# Screening of crystals that contain lead for a target value of maximum zone-centre phonon frequency without LO shift

A crystal with a maximum zone-centre phonon frequency without LO shift of 755 cm⁻¹, within a tolerance of 30 cm⁻¹, is sought among 14 crystals that contain lead. Calculations are performed one crystal at a time, with PBEsol in the unnamed plane-wave code. The following values of volume per atom were taken from earlier calculations on the candidates.

```
candidate          structure  volume per atom (Å³)
ZrHf2Pb3O9              Pmm2                 14.23
InPbI3                  Cmcm                 39.13
SiGeSnPbO8              Imm2                 10.78
Ti2SnPbO6             P4/mmm                 11.95
Sr2ZrPbO6               Amm2                 14.70
SnPb2Se3                Immm                 27.67
ZrHf2MoPb2              Immm                 21.69
Ca2FePbO6               I4/m                 12.01
MgSnPbBr6               P312                 31.13
TaAlPb2O6              Fm-3m                 11.99
Ge2SnPb                 Pmm2                 30.05
Cd4Sn3Pb               I-42m                 25.75
La5Pb3Br            P6_3/mcm                 30.96
NbPbO3      cubic perovskite                 13.18
```

The choice of candidates is guided by earlier results for crystals that contain lead, in which a larger volume per atom mostly goes with a lower maximum zone-centre phonon frequency without LO shift.

1. A first calculation for ZrHf2MoPb2 gave a maximum zone-centre phonon frequency without LO shift of 226 cm⁻¹.
2. As the last result is too low, Ti2SnPbO6, with a smaller volume per atom (11.95 Å³), was calculated next and gave 710 cm⁻¹.
3. A linear estimate from the last two points places the target near a volume per atom of 11.04 Å³. The closest remaining candidate is SiGeSnPbO8, at 10.78 Å³, which yielded 769 cm⁻¹.

The result lies within the tolerance, and the crystal is taken as the one that was looked for.